The question here is at which strain along [010] under uniaxial stress the volume per atom of AlIn4As5 (Cm) reaches 27.383 Å³, within 0.030 Å³. We answer it with PBEsol calculations in VASP. Only the settings -3, -1.5, 0, +1.5 and +3 % were available for the runs.

Starting at 0 %, we obtain 27.051 Å³. With the value too low, the choice of the next setting follows from the fact that stretching a crystal usually gives it more volume. Accordingly, +1.5 % is tried next, and it yields 27.223 Å³. Drawing a straight line through the two most recent points gives roughly +2.9 % for the target. The closest setting we can use is +3 %, and it yields 27.387 Å³. The result is close enough to the target of 27.383 Å³, and the search stops after three runs.

The runs are gathered below in the order they were performed.

| strain (%) | volume per atom (Å³) |
|---|---|
| 0 | 27.051 |
| 1.5 | 27.223 |
| 3 | 27.387 |